Target: a mean nearest-neighbour distance of 2.0241 Å ± 0.0020 Å for Sr2CrN3 (P-1). The setting varied is pressure, and each run is a PBEsol calculation in SIESTA. The available settings are limited to 0, 3, 6 and 12 GPa.

At 0 GPa, the starting point, the result is 2.0372 Å. It is known that pressure usually brings the atoms closer together. As the value at this point was too high, 3 GPa was chosen next and returned 2.0242 Å. This meets the target within the tolerance, and the search finished after two runs.